### Searching among crystals that contain germanium for a given maximum zone-centre phonon frequency without LO shift

Using PET-OMat-S in UPET, we calculate the maximum zone-centre phonon frequency without LO shift of 12 crystals that contain germanium one at a time until one reaches 368.2 cm⁻¹, within 8.0 cm⁻¹.

From earlier calculations, the volume per atom of each candidate is already known, and the values are listed below.

| candidate | volume per atom (Å³) |
|---|---|
| HfGe2Sn (P-4m2) | 29.716 |
| Zr4Ni7Ge6 (Im-3m) | 14.704 |
| WMoGe (R3m) | 16.001 |
| MnNiGeSn (F-43m) | 16.529 |
| HfCd2GeO6 (R3) | 11.841 |
| MoGe2 (I4/mmm) | 15.382 |
| Pd2Ir2SiGe (P-6m2) | 14.473 |
| Fe5NiGeSn (Amm2) | 12.918 |
| NiPt7Si7Ge (Pm) | 15.129 |
| K2Hg3Ge2Te8 (C2) | 38.906 |
| Pt2SiGe (Pmc2_1) | 16.085 |
| Ni2SiGe (Pmn2_1) | 12.866 |

Among crystals that contain germanium, a larger volume per atom has mostly gone together with a lower maximum zone-centre phonon frequency without LO shift in earlier results. This trend, which we apply only within crystals that contain germanium, guides our choice.

The first candidate is NiPt7Si7Ge, whose maximum zone-centre phonon frequency without LO shift comes out at 415.3 cm⁻¹.

Since the result is above the target, we turn to a crystal with a larger volume per atom, namely Pt2SiGe (16.085 Å³). It gives 368.8 cm⁻¹.

This is the crystal we were looking for, so the search ends here after two runs.